Target: a mean nearest-neighbour distance of 2.4542 Å for Li4PCl (R-3m), to within 0.0010 Å. Variable: biaxial strain in the (0001) plane. Calculations: PBEsol, GPAW. Calculations are available only at -1, 0, +1 and +2 %.

The search begins at 0 % with a result of 2.4453 Å.
The result is too low. The next setting, +2 %, was taken on the side indicated by the fact that stretching a crystal usually moves its atoms apart. It gave 2.4638 Å.
A straight line through the last two runs reaches the target at about +1.0 %. The nearest available setting is +1 %, which gives 2.4546 Å.
The deviation from the target 2.4542 Å is within the tolerance, so the search stops here.

The following table lists all runs, ordered by time of execution.

| strain (%) | mean nearest-neighbour distance (Å) |
|---|---|
| 0 | 2.4453 |
| 2 | 2.4638 |
| 1 | 2.4546 |